Using LDA in SIESTA 5.4.2, we search for the biaxial strain in the (0001) plane at which the effective electron mass of Mo2SeS3 (P3m1) equals 0.47 mₑ within 0.01 mₑ. All calculations start from structures relaxed beforehand with PBE+D3(BJ). You can only run the calculation at the following settings: -3, -1.5, 0 and +1.5 %.

Our first run is at -3 %. The result is 0.45 mₑ. With -1.5 %, the next run gives 0.50 mₑ. This is the only direction left, because the first run used the last setting at one end of the range and its value was too low. The search ends without a match. The target of 0.47 mₑ lies between the results for -3 % and -1.5 %, which are neighbours among the available settings, and both miss the tolerance. Of the two, -3 % comes closest with 0.45 mₑ. Drawing a straight line between them puts the target at about -2.4 %.